At which pressure does the mean nearest-neighbour distance of AlGaIn2O6 (R3) reach 1.9507 Å, within 0.0010 Å? Calculations with PBEsol in VASP are used to answer this question. Calculations are available only at the following settings: 0, 2, 4, 6 and 8 GPa.

The search begins at 0 GPa, where the result is 1.9636 Å. It is well established that pressure usually brings the atoms closer together. As the current result was too high, the setting 4 GPa was the sensible next choice, and it returned 1.9502 Å. With this result inside the tolerance, the search is complete after two runs. Interpolation suggests that the precise value of 1.9507 Å lies at around 3.85 GPa.